Our aim is a density of 4.732 g/cm³ for MnS (NiAs type), within 0.050 g/cm³, by choosing the pressure. We find the right setting through PBE calculations done with VASP 6.6.1. The settings open to us are limited to 0, 3, 6 and 9 GPa, so only these can be considered.

We start with 0 GPa and obtain 4.478 g/cm³.

We know that pressure raises the density. With the current value too low, this points to 3 GPa as the next setting, and the run there gives 4.753 g/cm³.

That lies close enough to the target of 4.732 g/cm³, and the search is complete after two runs.